**Tuning the Poisson's ratio of CuBr (zinc blende) by share of Br replaced by Cl**

The question is at which share of Br replaced by Cl the Poisson's ratio of CuBr (zinc blende) reaches 0.3954, within 0.0010. It is answered by calculations with PBEsol in VASP. At settings other than 0, 25, 50, 75 and 100 %, no runs could be done.

The calculation at 75 % serves as a starting point and gives 0.4128.

Being too high, the result calls for a change of setting whose direction is not yet known. The run at 25 % gives 0.4032.

Since the result moved toward the target without reaching it, the next run is made further on, at 0 %. It yields 0.3950.

The result therefore agrees with the target of 0.3954 within the tolerance, and no further run is needed.

A value of exactly 0.3954 corresponds, by interpolation, to about 1.2 %.